The aim here is to find the share of Al replaced by Sc at which the shear modulus of AlN (zinc blende) reaches 51 GPa, within 2 GPa. Calculations with HSE06 in the unnamed plane-wave code provide the answer. Runs are available at 0, 25, 50, 75 and 100 % and at no other settings.

Starting at 0 %, the calculation returns 130 GPa.

The search began at the edge of the range, where the result turned out too high. That narrowed the options to settings on one side only, and the following run, with 25 %, gives 89 GPa.

On a linear estimate, the target lies at about 48 %. The nearest setting that can be used is 50 %, and it gives 66 GPa.

Fitting a straight line to the last two points puts the target near 66 %. At 75 %, the nearest setting available, the result is 56 GPa.

That moved in the right direction without quite getting there, and a run further on at 100 % gives 50 GPa.

With 50 GPa at 100 %, the target is met, and the search ends after five runs.

Here is the full set of runs, in the order in which they were performed.

| share replaced (%) | shear modulus (GPa) |
|---|---|
| 0 | 130 |
| 25 | 89 |
| 50 | 66 |
| 75 | 56 |
| 100 | 50 |